The search covers 8 crystals of space group Imma. For each candidate, VASP calculates the formation energy with LDA. The target is -2.2970 eV/atom, with a tolerance of 0.0900 eV/atom. The table below gives the known mean atomic mass of each candidate.

```
candidate  mean atomic mass (u)
LiNbFeO4                     31
MgPtPb                      142
MgSi2O4                      21
NaAlH2CO5                    14
MgZnO2                       30
ScAlMgO4                     23
ZrSnS4                       56
MgCuHg                       96
```

Earlier results cover crystals of space group Imma. They show that a higher mean atomic mass mostly comes with a higher formation energy. The workflow uses this to pick candidates. The search begins with ScAlMgO4, which gives a formation energy of -3.4986 eV/atom. The value falls short of the target. A crystal with a higher mean atomic mass is chosen next: ZrSnS4, at 56 u. It gives -1.0149 eV/atom. A straight line through the last two results puts the target at a mean atomic mass of about 39 u. Among the remaining candidates, LiNbFeO4 comes nearest, at 31 u. It gives -2.3246 eV/atom. This crystal is the one that was looked for. The search ends here.